Calculations with PBE in GPAW locate the thickness of a film with (11-20) faces at which the surface energy of Al2BiAs (P3m1) comes to 0.405 J/m², accepting a deviation of 0.004 J/m². We compute this quantity only at 6.4, 8.6, 10.7 and 12.8 Å.

Starting at 8.6 Å, we obtain a value of 0.339 J/m².
This is too low, and a single run does not show which way to go, so we add a second run at 12.8 Å, which gives 0.320 J/m².
Going to the other side, to 6.4 Å, gives 0.402 J/m², as the previous step moved the wrong way.
This result lies within the tolerance, and the search ends.